# Crystals that contain sodium: selection by minimum direct gap

Using WC in GPAW 26.7.0, the minimum direct gap is calculated for candidates from a set of 9 crystals that contain sodium, one after another, until one reaches 1.4 eV within 0.1 eV. The atomic positions and cell shapes were optimized in advance with another method, PBE.

For all candidates, the mean atomic mass is available in advance, as shown below.

| candidate | mean atomic mass (u) |
|---|---|
| RbNaGeF6 (P3m1) | 32.8 |
| NaNbO3 (R-3) | 32.8 |
| NaSbTeSe (R3m) | 87.8 |
| NaBiO2 (P6_3/mmc) | 66.0 |
| NaNbO3 (Cmcm) | 32.8 |
| NaLi4Tl3S4 (P-43m) | 66.0 |
| Na3Sb (P6_3/mmc) | 47.7 |
| NaZrTiBiO6 (Cm) | 46.7 |
| NaLiIr2O4 (P2/m) | 59.8 |

The choice is guided by earlier results for crystals that contain sodium, in which a higher mean atomic mass was mostly accompanied by a smaller minimum direct gap.

The calculation for NaNbO3 (Cmcm), the first candidate, gives 1.7 eV.

Since the result is above the target, a crystal with a higher mean atomic mass is chosen next. This is NaZrTiBiO6, whose mean atomic mass is 46.7 u, and its result is 3.1 eV.

Contrary to the rule of thumb, NaZrTiBiO6 gives a value further from the target. This shows that the mean atomic mass does not decide the outcome alone, and the search goes on. Because the last result is too high, the search moves to a crystal with a higher mean atomic mass, namely NaLi4Tl3S4 (66.0 u). The result is 1.3 eV.

That result is within the tolerance, so this is the crystal that was sought.